This search determines the biaxial strain in the (001) plane that gives Zr4ZnPt (C2/m) a density of 8.566 g/cm³ within 0.010 g/cm³. Each run is a PW91 calculation in SIESTA. No runs can be made at settings other than -1, 0, +1 and +2 %.

At -1 %, the first calculation gives 8.662 g/cm³. The value so far is too high. Since stretching a crystal usually lowers its density, the next setting is +1 %, which gives 8.474 g/cm³.

A straight line through the last two runs reaches the target at about 0.0 %. The nearest available setting is 0 %, which gives 8.566 g/cm³. The value falls inside the tolerance, which ends the search.